A crystal with an energy above the bulk of 0.53 J/m² within 0.01 J/m² is sought among 11 sheets that contain sulfur. The calculations, performed one candidate at a time, employ vdW-DF-C09 in SIESTA.

Earlier calculations provide the mean nearest-neighbour distance for every candidate, as summarised in the following table.

| candidate | form | mean nearest-neighbour distance (Å) |
|---|---|---|
| Sn3Se2S4 | single layer | 2.632 |
| NbTeS | 2 layers | 2.586 |
| SnSeS | single layer | 2.659 |
| ZrHf2Se3S3 | 2 layers | 2.578 |
| YBi2SbS6 | single layer | 2.698 |
| TaSeS | 2 layers | 2.515 |
| LuVS6 | 2 layers | 2.295 |
| NbMoS4 | single layer | 2.427 |
| Al2Ge2S5 | 2 layers | 2.523 |
| ZrSeS | 2 layers | 2.601 |
| InS | 2 layers | 2.547 |

Within sheets that contain sulfur, a larger mean nearest-neighbour distance has mostly been found together with a lower energy above the bulk in previous results, and this observation informs which candidate is examined next.

The search starts with Sn3Se2S4, which gives 0.36 J/m². With the result too low, LuVS6 is selected for its smaller mean nearest-neighbour distance (2.295 Å). Its calculated value is 0.52 J/m². Accordingly, this is the crystal in question, and the search ends here.